The goal here is to find, among 14 crystals that contain cadmium, a crystal with an effective electron mass of 0.38 mₑ, within 0.02 mₑ. Each candidate is calculated separately with r2SCAN in VASP 6.6.1. The structures used here come from an earlier relaxation with PBE, not with the method of the present calculations.

Earlier calculations give the band gap for every candidate, as shown in the following table.

| candidate | band gap (eV) |
|---|---|
| Zn2CdHgSe4 (P-42m) | 0.691 |
| CdPb4Te2Se3 (Cm) | 0.899 |
| CdNiSi2O6 (C2/c) | 2.680 |
| Cs2CdHgF6 (Fm-3m) | 2.335 |
| Cd3HgSe2S2 (Pm) | 0.717 |
| CdPdO2 (Pmna) | 1.111 |
| Cd2Hg2SeS3 (Pmm2) | 0.302 |
| Zn3CdSe4 (Amm2) | 1.356 |
| CdSi2PbO7 (C2) | 1.416 |
| HfCdSi2O7 (C2) | 4.204 |
| MgZn3CdS5 (R3m) | 2.081 |
| CdPbS2 (R3m) | 1.367 |
| Cd10TeSe8S (C222) | 0.956 |
| Al6Cd4SO12 (I-43m) | 3.217 |

In earlier results for crystals that contain cadmium, the band gap and the effective electron mass mostly rise together, so a larger band gap points to a larger effective electron mass. This guides the choice. The first candidate is MgZn3CdS5, with an effective electron mass of 0.20 mₑ. Too low. The next choice is Al6Cd4SO12, with a larger band gap of 3.217 eV, and it yields 0.39 mₑ. Al6Cd4SO12 meets the target with 0.39 mₑ, after two runs.